We sought which of 12 crystals of space group P4mm that contain palladium has an elastic constant C12 of 124.6 GPa, within 6.0 GPa, calculating the elastic constant C12 one candidate at a time with PET-OMat-S in UPET.

Table entries below give the mean nearest-neighbour distance of each candidate as known from earlier calculations.

| candidate | mean nearest-neighbour distance (Å) |
|---|---|
| Cr3CoNiPd | 2.48 |
| AlGaNiPd | 2.55 |
| Al3CuPd3Pt | 2.62 |
| Ba2Pd4Sb3P | 2.81 |
| Fe3CoNiPd | 2.49 |
| BaPd2AsP | 2.67 |
| Ba2Pd4Bi3P | 2.84 |
| MnFeNi9Pd | 2.50 |
| FeCo3Ni3Pd | 2.50 |
| FeNi4Pd2Pt | 2.54 |
| Ba2Pd4As3P | 2.71 |
| MnCoNi3Pd3 | 2.56 |

Since earlier results for crystals of space group P4mm that contain palladium show that a larger mean nearest-neighbour distance mostly goes with a lower elastic constant C12, the candidates are chosen with this in mind. A first calculation for BaPd2AsP gives 23.1 GPa. As the result is too low, Fe3CoNiPd was taken next because of its smaller mean nearest-neighbour distance, 2.49 Å, and it gives 181.1 GPa. On a linear estimate from the two most recent results, the target corresponds to a mean nearest-neighbour distance near 2.55 Å. The closest remaining candidate is AlGaNiPd, at 2.55 Å. Its result is 124.6 GPa. The search therefore ends with this crystal, which is the one that was sought.